Which of 9 crystals of space group P4mm that contain oxygen comes to a band gap of 1.0 eV, within 0.1 eV? Calculations with PBEsol in the unnamed plane-wave code, made one candidate at a time, answer this. The search draws on the known mean atomic mass of each candidate, given in this table.

```
candidate	mean atomic mass (u)
PbTiO3	60.61
Bi4I3BrO4	113.38
BaTiO3	46.64
SrZrO3	45.37
KNbO3	36.00
MgO	20.15
BiFeO3	62.56
SrTiO3	36.70
CaCdO2	46.12
```

For crystals of space group P4mm that contain oxygen, earlier results indicate that the band gap is mostly smaller where the mean atomic mass is higher. I chose the candidates accordingly.

1. I began with KNbO3, which gave 1.6 eV.
2. To bring the value down, I chose CaCdO2, whose mean atomic mass is higher at 46.12 u. Its result was 1.0 eV.

This crystal is the one that was sought, and the search ended after two runs.